Tuning the density of AlFeCo2 (Heusler) by share of Al replaced by In

At which share of Al replaced by In does the density of AlFeCo2 (Heusler) reach 7.14 g/cm³, within 0.09 g/cm³? I answer this question with calculations using MACE-MPA-0 in MACE 0.3.16. Calculations are available only at the following settings: 0, 33.3, 66.7 and 100 %.

The first run, at 33.3 %, gives 7.81 g/cm³.

This is too high. Since one run does not tell me in which direction to move, I made a second run at 0 %, which gives 7.12 g/cm³.

This lies within the tolerance of the target, so I end the search here, after two runs.

By interpolation, the setting that gives exactly 7.14 g/cm³ lies near 1.0 %.